This section follows a search for the pressure that gives MgAl2SnO6 (R32) a lattice parameter c of 12.4897 Å, within 0.0200 Å, the lattice parameter c being calculated with CHGNet 0.3.0 in the chgnet package. At our disposal are runs at the settings 0, 4, 8 and 12 GPa and at no others, and it is within this set that the answer has to be found.

At 4 GPa, the starting point, the result is 12.6901 Å. It is known that pressure usually shortens the lattice parameters. With the current value too high, this fixes the side on which the search must continue, and the run with 12 GPa returned 12.4773 Å. The result falls within the tolerance of the target, and the search is complete after two runs. The setting that gives exactly 12.4897 Å lies, by interpolation between the runs, at about 11.53 GPa.